The aim is the pressure that brings the minimum optical phonon frequency of Al2SbP (R3m) to 47.95 cm⁻¹, within 1.00 cm⁻¹. Calculations with PBE+D3(BJ) in CP2K answer this. The accessible settings are limited to 0, 2, 4 and 8 GPa.

Starting at 0 GPa, the result is 69.65 cm⁻¹. The first run used an extreme setting and gave a value above the target, so only settings on one side remain. The next is 4 GPa, which gives 59.90 cm⁻¹. A linear estimate from the last two runs puts the target at about 8.9 GPa. The nearest setting available is 8 GPa, which gives 47.76 cm⁻¹. The target of 47.95 cm⁻¹ is thus met within tolerance, after three runs.